**A search for a given elastic constant C11 among crystals that contain gallium**

Which of 15 crystals that contain gallium has an elastic constant C11 of 278 GPa, within 10 GPa? The elastic constant C11 is calculated with r2SCAN in the unnamed code, one candidate at a time.

Earlier calculations give the formation energy of each candidate, listed in the table below.

| candidate | structure | formation energy (eV/atom) |
|---|---|---|
| Al2GaBiAs2 | P3m1 | -0.296 |
| GaAgTe2 | I-42d | -0.341 |
| GaInS2 | P4/mmm | -0.487 |
| AlGa3Sb4 | P-4m2 | -0.238 |
| Lu2Ga8Cu | P4/mmm | -0.382 |
| Ga4GeSb2Se | I-42m | -0.267 |
| LaGa3 | Cu3Au type | -0.467 |
| AlGaCu2O4 | R-3m | -1.890 |
| GaBO3 | R-3c | -2.344 |
| GaAlP2 | P3m1 | -0.627 |
| AlGa2In3P6 | P31m | -0.443 |
| GaAlAs2 | P-4m2 | -0.544 |
| AlGa3In2N6 | P3m1 | -0.532 |
| ScGaIn2O6 | P-6m2 | -2.364 |
| ScGaO3 | R3c | -2.923 |

To pick the next candidate, we use a trend seen in earlier results for crystals that contain gallium: a higher formation energy mostly comes with a lower elastic constant C11. As a first candidate, Al2GaBiAs2 gives 112 GPa. Since the result is too low, we pick a crystal with a lower formation energy, namely AlGaCu2O4 (-1.890 eV/atom), and get 286 GPa. That is within the tolerance, so this crystal is the answer, found after two runs.